The question for this entry: at which biaxial strain in the (11-20) plane does the minimum direct gap of Mg5HgSe2S4 (P3m1) reach 1.09 eV, within 0.01 eV? We answer it with LDA calculations in GPAW. Keep in mind that the geometries were taken from an HSE06 relaxation done beforehand. Runs are possible only at -4.5, -3, -1.5 and 0 %.

The first run, at 0 %, gives 1.16 eV. The first run sat at one end of the available range and came out too high, so only settings on one side remain. The next run uses -3 % and gives 1.09 eV. This is close enough to the target of 1.09 eV, and the search stops after two runs.